Matching a required formation energy within crystals that contain gallium

This memo covers a search through 13 crystals that contain gallium for a formation energy of −1.824 eV/atom, with a tolerance of 0.070 eV/atom. I run PBE+U calculations in VASP on one candidate at a time. For each candidate, the volume per atom is known from earlier calculations:

```
candidate             volume per atom (Å³)
GdHo4Al6Ga9 (R-3m)                    19.3
NdEu2GaCo3 (Cmcm)                     21.7
Zn4CrGaO7 (P6_3/mmc)                  11.7
Gd2Ga8Fe (P4/mmm)                     18.6
Gd2Ga2Co15 (R-3m)                     13.1
Eu5Zn2Ga7 (Cmcm)                      24.1
EuMnAl2Ga (Pnma)                      19.8
MnGa2As3O12 (C2)                      15.1
Ga2CoO4 (spinel)                      10.8
BaGa2Ni2O7 (C2/c)                     15.3
CrGaNi2O5 (P6_3/mmc)                  11.1
Mn6GaO8 (R-3m)                        14.7
EuZn2GaGe (P4/nmm)                    20.3
```

Among crystals that contain gallium, a larger volume per atom has mostly gone with a higher formation energy in earlier results, so I chose the next candidate on that basis.

For Eu5Zn2Ga7, the first candidate, I get −0.457 eV/atom. Above the target, so next comes BaGa2Ni2O7, whose volume per atom is smaller at 15.3 Å³. It gives −1.845 eV/atom. That is within tolerance of the target, so this is the crystal the search was for.